To find which of 11 crystals of space group C2 has a transverse speed of sound of 3.0 km/s within 0.1 km/s, I calculated the transverse speed of sound for one candidate at a time with PBEsol in the unnamed plane-wave code.

From earlier calculations we already know the volume per atom of each candidate:

| candidate | volume per atom (Å³) |
|---|---|
| Al2Ga2GeSb2Te | 27.683 |
| Ga4Cu2P2SeS3 | 19.403 |
| ZnAu2SiSe2S2 | 21.624 |
| ScPSe2S2 | 23.882 |
| ZnAg2SiSe2S2 | 21.692 |
| NaLi3Nb4O12 | 12.087 |
| YAlSi2O7 | 10.927 |
| La2TaNbS8 | 22.642 |
| Li2Ga2SeS3 | 20.480 |
| TiTaSi3Ge | 14.434 |
| LuInSi2O7 | 12.260 |

For crystals of space group C2, previous results suggest that the volume per atom and the transverse speed of sound tend to move in opposite directions. So a candidate with a larger volume per atom is likely to have a lower transverse speed of sound.

The first candidate is ZnAu2SiSe2S2, and its transverse speed of sound comes out at 1.7 km/s. The result is below the target, so I moved to a crystal with a smaller volume per atom, namely LuInSi2O7 (12.260 Å³). That gives 3.3 km/s. Fitting a straight line to the last two results gives a volume per atom of about 14.016 Å³. The remaining candidate closest to that is TiTaSi3Ge (14.434 Å³), and it comes out at 4.1 km/s. With TiTaSi3Ge the value went the wrong way, which shows that the volume per atom is not the only factor. We are above the target, so I chose Li2Ga2SeS3, which has a larger volume per atom (20.480 Å³). The calculation gives 2.5 km/s. Drawing a straight line through the last two points, the target sits near a volume per atom of 18.591 Å³. The closest remaining crystal is Ga4Cu2P2SeS3, at 19.403 Å³, which gives 3.0 km/s. So this crystal is the one, found after five runs.